The aim of this numerical experiment is to find, among 12 crystals with the cubic perovskite structure that contain oxygen, one whose lattice parameter a is 4.293 Å within 0.010 Å. The lattice parameter a is calculated with PET-OMAD-S in UPET, one candidate at a time. To guide the search, we use the mean atomic mass, which is known for each candidate and is shown below.

| candidate | mean atomic mass (u) |
|---|---|
| CaSnO3 | 41.36 |
| KTaO3 | 53.61 |
| SiPbO3 | 56.66 |
| BaPbO3 | 78.51 |
| RbBiO3 | 68.49 |
| RbTaO3 | 62.88 |
| GeSnO3 | 47.87 |
| SrTaO3 | 63.31 |
| KNbO3 | 36.00 |
| NaTaO3 | 50.39 |
| BaNbO3 | 55.65 |
| NbPbO3 | 69.62 |

Among crystals with the cubic perovskite structure that contain oxygen, a higher mean atomic mass has in earlier results mostly gone together with a larger lattice parameter a. The search uses this to decide which candidate to try.

The calculation for BaNbO3, the first candidate, yields 4.080 Å. Because the last result is too low, we move to NbPbO3, whose mean atomic mass of 69.62 u is higher. The calculation yields 4.045 Å. For NbPbO3 the result departs from the target instead of approaching it, so the mean atomic mass cannot be all that matters. The search goes on from here. Since the result lies below the target, we turn to a crystal with a higher mean atomic mass, namely BaPbO3 at 78.51 u. It gives 4.296 Å. Since the value falls inside the tolerance, the search ends here with this crystal as the one sought.